Determination of the strain along [100] under uniaxial stress at which Si2N2O (Cmc2_1) attains a specified minimum direct gap

At which strain along [100] under uniaxial stress does the minimum direct gap of Si2N2O (Cmc2_1) come to 4.77 eV, to within 0.02 eV? This is answered here by PBE calculations using GPAW. The available settings are restricted to -2, -1, 0, +1 and +2 %.

The search is begun at 0 %, where 4.95 eV is found. The value is above the target, and the direction of change is not yet known, so +1 % is tried next. It gives 4.86 eV. On a straight line through the last two results the target lies near +2.0 %. This is approximated by +2 %, which gives 4.76 eV. The tolerance is met, and no further runs are needed. In all, three runs were made.

A complete record of the runs, arranged in the order of execution, is given in the table below.

| strain (%) | minimum direct gap (eV) |
|---|---|
| 0 | 4.95 |
| 1 | 4.86 |
| 2 | 4.76 |